Among 14 crystals that contain hafnium, the search looks for one with a mean nearest-neighbour distance of 1.806 Å, within 0.030 Å. Each candidate is calculated separately with PBE in VASP. The mean atomic mass of each candidate is already known and is listed below.

```
candidate     structure  mean atomic mass (u)
LiZrHfBiO6          I-4                 58.16
HfGeN2O              Cm                 59.03
Hf2TiCN2           P3m1                 74.15
HfWC2              R-3m                 96.59
Hf2TiNbO8          C2/m                 52.15
MgScHfIn5O12         C2                 50.69
Zr4HfC2N3          R-3m                 60.94
SrZrHfSnO6          R3m                 57.20
HfSi3O8            C2/m                 32.56
Hf3GeSnC3          P3m1                 95.36
CaHfMoO6          F-43m                 45.61
ZrHf4C4O            R3m                 86.92
MgHfTlAg          F-43m                128.76
Zr3HfS8            Amm2                 59.05
```

The choice of candidate follows a trend from earlier results for crystals that contain hafnium: where the mean atomic mass is higher, the mean nearest-neighbour distance is mostly larger as well.

First calculated is Hf2TiNbO8. Its mean nearest-neighbour distance comes out as 2.032 Å. The result is too high, so the next candidate has a lower mean atomic mass: HfSi3O8, with 32.56 u. It gives 1.823 Å. This crystal meets the target of 1.806 Å, found after two runs.